The aim is to determine at which share of Mn replaced by Hf the density of Ta3Mn3Sb2 (Pmm2) reaches 11.8 g/cm³, within 0.1 g/cm³. This is addressed with calculations at the PBE level in the unnamed code. Calculations are available only at 0, 33.3, 66.7 and 100 %.

Initially, a run is made at 66.7 %. It returns 13.2 g/cm³. This is above the target. As a single run does not show which direction to take, a second run is made at 33.3 %. It gives 12.7 g/cm³. The result approached the target without reaching it, so the search continues in the same direction. At 0 % the value is 11.8 g/cm³. With this result inside the tolerance, the search is complete after three runs.

A complete list of the runs, in the order in which they were made, is given in the table below.

\begin{tabular}{lr}
\hline
share replaced (\%) & density (g/cm³) \\
\hline
66.7 & 13.2 \\
33.3 & 12.7 \\
0 & 11.8 \\
\hline
\end{tabular}